Which of 13 crystals that contain gallium has a formation energy of -1.310 eV/atom, within 0.080 eV/atom? You calculate the formation energy for one candidate at a time with MACE-MPA-0 in MACE.

We start from known values. The next table gives the mean nearest-neighbour distance of each candidate from earlier work.

```
candidate    structure  mean nearest-neighbour distance (Å)
Ga4InSbAs4         R3m                                 2.52
GaIn2N3          P-3m1                                 2.26
AlGa2As3            Cc                                 2.48
GaPd2Sb         Pmn2_1                                 2.61
Ta12Ga3Ge         Fm-3                                 2.60
Mg2GaIn3O8        R-3m                                 2.06
GdGa2InO6           Cm                                 1.97
Ga2BP3            P3m1                                 2.18
Al4Ga4As5N3         Pm                                 2.15
AlGaInSb3         P3m1                                 2.71
ZnAlGaS4           I-4                                 2.30
GaRu         CsCl type                                 2.63
GaAgO2             R3m                                 2.07
```

Among crystals that contain gallium, those with a larger mean nearest-neighbour distance mostly have a higher formation energy in earlier results, and this guides our choice.

1. Mg2GaIn3O8 comes first, with a formation energy of -2.069 eV/atom.
2. To raise the value, you take ZnAlGaS4, with a larger mean nearest-neighbour distance (2.30 Å), and obtain -0.885 eV/atom.
3. From a linear estimate, the target sits at a mean nearest-neighbour distance of about 2.21 Å. Ga2BP3, with 2.18 Å, is the nearest candidate left and gives -0.167 eV/atom.
4. The rule of thumb fails for Ga2BP3, whose result lies further from the target. Other factors besides the mean nearest-neighbour distance matter, and the search continues. To bring the value down, you take GaAgO2, with a smaller mean nearest-neighbour distance (2.07 Å), and obtain -1.291 eV/atom.

The value is close enough to -1.310 eV/atom, so this crystal is the answer.